**Band gap of LaAlO3 (cubic perovskite) as a function of pressure**

The goal is a band gap of 3.546 eV for LaAlO3 (cubic perovskite), within 0.005 eV. The setting varied is the pressure. Calculations use PBE+D4+SOC in VASP 6.6.1. Only the settings 0, 3, 6, 9 and 12 GPa are available for runs.

At 0 GPa, the first run gives 3.517 eV.

An extreme setting was used first. Its result is too low. This leaves the settings on one side only. The workflow selects 3 GPa from them and obtains 3.543 eV. This meets the tolerance. The workflow ends the search.